Aim: to find which of 14 crystals of four elements has an effective electron mass of 0.850 mₑ, within 0.030 mₑ. The effective electron mass is calculated with GLLB-SC in GPAW, one candidate at a time. Geometries were taken from a prior relaxation with r2SCAN.

Values of minimum direct gap from earlier calculations are given for all candidates in the table below.

```
candidate    structure  minimum direct gap (eV)
KNa2CuO2          I4mm                      4.4
BaHf2SnO6         Pmm2                      5.2
Zn3CdSeS3         P3m1                      2.5
GaH3NF3           Aem2                      9.1
SrCaTi2O6       P4/mmm                      4.2
SrCaHf2O6        I-42m                      7.3
Al2GaInP4           Pm                      2.5
ZnPbSeS           Pmm2                      2.2
AlIn3AsP3         P3m1                      1.3
Mg3Zn3Cd2O8         Cm                      2.2
Ca2CdSe2F2       P-4m2                      3.6
BaSrZnP2        Cmc2_1                      1.7
Hf2SiGeO8         Cmm2                      5.3
Mg3Zn3Cd2S8       Cmm2                      3.9
```

Earlier results for crystals of four elements show that those with a larger minimum direct gap mostly have a larger effective electron mass. This guides the choice of candidates.

Al2GaInP4 is calculated first, giving an effective electron mass of 0.293 mₑ.

Too low. Moving to a larger minimum direct gap, the search takes Hf2SiGeO8, whose minimum direct gap is 5.3 eV, and obtains 0.606 mₑ.

A straight line through the last two results puts the target at a minimum direct gap of about 7.5 eV. Of the remaining candidates, SrCaHf2O6 (7.3 eV) comes nearest, and it gives 0.874 mₑ.

This crystal meets the target of 0.850 mₑ, which concludes the search after three runs.